### Finding a given band gap among crystals that contain magnesium

To find which of 11 crystals that contain magnesium comes within 0.2 eV of a band gap of 2.4 eV, I ran HSE06@PBE in GPAW 26.7.0 for one candidate at a time. Before these calculations, the structures were relaxed with PBE, a different method. Below is the mean atomic mass of each candidate, which is already known.

| candidate | mean atomic mass (u) |
|---|---|
| MgHf2ZnO6 (R3) | 54 |
| Mg3SiO5 (R3m) | 20 |
| Mg2SiCO6 (R32) | 18 |
| Mg3P2 (Ia-3) | 27 |
| MgGa2O4 (Imma) | 33 |
| Mg5ZnSe6 (R3) | 55 |
| MgCd3S4 (Amm2) | 61 |
| MgGeO3 (R32) | 29 |
| Mg2Cd3HgTe6 (Cm) | 113 |
| BaNa2MgP2O8 (P-3) | 28 |
| Mg5Cd3Se3S5 (Cm) | 53 |

The choice of candidates rests on earlier results for crystals that contain magnesium: those with a higher mean atomic mass mostly have a smaller band gap.

MgGeO3 comes first. The calculation gives 4.4 eV.

Too high. I moved to a higher mean atomic mass with MgCd3S4 (61 u), which gives 2.4 eV.

This is the crystal in question. The search is finished after two runs.